How the strain along [11-20] under uniaxial stress sets the uniaxial stress of WSiC2 (P6_3mc)

This section asks which strain along [11-20] under uniaxial stress gives WSiC2 (P6_3mc) a uniaxial stress of 3.52 GPa, within 0.50 GPa. Each run is a CHGNet 0.3.0 calculation in the chgnet package. The calculations are limited to a fixed set of settings, namely -3, -1.5, +1.5 and +3 %.

The search begins at +3 %, with a result of 4.47 GPa. So far the value is too high. Since more stretching needs more tensile stress, the next run moves to the side that this points to, with +1.5 %, and gives 2.19 GPa. Between +1.5 % and +3 %, which sit next to each other among the available settings, the result crosses the target of 3.52 GPa. Neither one falls within the tolerance, though, so the search stops without a match. +3 % comes closest with 4.47 GPa, and a straight line between the two would hit the target near +2.4 %.